# Screening crystals of space group P6_3/mmc that contain selenium by their maximum zone-centre phonon frequency without LO shift

In this example we search among 11 crystals of space group P6_3/mmc that contain selenium. The goal is a maximum zone-centre phonon frequency without LO shift of 210 cm⁻¹, within 7 cm⁻¹. We run PBEsol calculations in VASP, one candidate after another.

Before we start, let us look at what is known. Earlier calculations provide the volume per atom of each candidate. The table lists them.

```
candidate	volume per atom (Å³)
LiTaSe2	17.6
PbSe	34.9
ScInSe3	26.2
LaSeF	20.4
NaNbSe2	20.0
AlCuSe2	21.7
GaInSe3	24.6
GaCuSe2	22.4
CaSe	31.1
AlAgSe2	22.8
KLiSe2	25.6
```

Earlier results for crystals of space group P6_3/mmc that contain selenium show a trend. Those with a larger volume per atom mostly have a lower maximum zone-centre phonon frequency without LO shift. We use this to guide our choice.

Our first choice is KLiSe2. For it we obtain 243 cm⁻¹.

The value lies above the target. The next candidate should have a larger volume per atom. ScInSe3 has 26.2 Å³, and it gives 311 cm⁻¹.

The result for ScInSe3 is a surprise. It lies further from the target, although the volume per atom suggested otherwise. The volume per atom is not the only factor. The search continues. Since the result is above the target, we pick a crystal with a larger volume per atom, namely CaSe (31.1 Å³). It gives 207 cm⁻¹.

Here we have found the crystal we were looking for. No more candidates need checking.